Using mBJ in VASP, we look for the pressure that brings the band gap of LiSb3O8 (P2_1/c) to 2.83 eV, within 0.02 eV. Note the two steps: the structures were relaxed with PBEsol, and the properties were calculated afterwards with a different method. You may choose only among 0, 3, 6 and 9 GPa, since no other settings can be run.

The first run, at 0 GPa, gives 2.68 eV. The first run was made at an extreme setting, and the result was below the target. This leaves settings on one side only. We therefore try 6 GPa next and obtain 2.95 eV. A straight line through the last two runs reaches the target at about 3.3 GPa. The nearest available setting is 3 GPa, which gives 2.82 eV. With this result close enough to 2.83 eV, the search ends after three runs.

The runs discussed above are gathered in the following table, listed in the order they were carried out.

```
pressure (GPa),band gap (eV)
0,2.68
6,2.95
3,2.82
```